Finding the strain along [0001] under uniaxial stress at which Li8PbO6 (R-3) reaches the wanted band gap

The question was what strain along [0001] under uniaxial stress brings the band gap of Li8PbO6 (R-3) to 2.548 eV, give or take 0.010 eV. I searched for the answer with PBE in FLEUR. The atomic positions and cells were taken from a prior PBEsol relaxation. Any run I do has to be at one of -1.6, -0.8, 0, +0.8 and +1.6 %, as no other settings are possible.

I started at 0 % and got 2.604 eV. Since the value was too high and one run says nothing about the direction, I checked −1.6 % too and found 2.703 eV. A straight line through the last two runs reaches the target at about +0.91 %. The nearest setting I could use was +0.8 %, and it gave 2.545 eV. Close enough to the target, so I stopped here.

I have put all of these runs in a table below, in the order they were done.

```
strain (%)	band gap (eV)
0	2.604
-1.6	2.703
0.8	2.545
```